## Finding a crystal with a chosen Debye temperature among crystals of four elements

Consider 13 crystals of four elements. Using PBE in VASP 6.6.1, we calculate the Debye temperature candidate by candidate until one reaches 593 K within 20 K. The table below lists, for each candidate, the mean nearest-neighbour distance obtained in earlier calculations.

\begin{tabular}{lr}
\hline
candidate & mean nearest-neighbour distance (Å) \\
\hline
YPbPS (P4/mmm) & 2.9058 \\
Mg6SiGeSn (Imm2) & 2.7871 \\
CaCdPCl (Pmm2) & 2.6278 \\
TiSnPb2O6 (P4mm) & 2.0655 \\
K2Ca2BiAs (P4mm) & 3.2035 \\
Fe2SnPbO6 (R3) & 2.0230 \\
BaCeO2F2 (R3m) & 2.3558 \\
AlGaInAs3 (Imm2) & 2.5235 \\
Ba2ZrHfO6 (P4/mmm) & 2.2785 \\
YScInN3 (P-3m1) & 2.3389 \\
CsCdIBr2 (P4/mmm) & 3.0974 \\
Cs2RbGaF6 (Fm-3m) & 2.2964 \\
Zn3Si2GeN6 (P31m) & 1.8122 \\
\hline
\end{tabular}

For crystals of four elements, earlier results indicate that mean nearest-neighbour distance and Debye temperature mostly run against each other. A larger mean nearest-neighbour distance tends to mean a smaller value of Debye temperature, and we let this steer the search. The first candidate is CaCdPCl, and its Debye temperature comes out as 278 K. This is too low, so we turn to a crystal with a smaller mean nearest-neighbour distance: Fe2SnPbO6, whose mean nearest-neighbour distance is 2.0230 Å. It gives 358 K. We are below the target and therefore move to a smaller mean nearest-neighbour distance. For Zn3Si2GeN6, at 1.8122 Å, we find 608 K. The result meets the condition, so this is the crystal sought, found after three runs.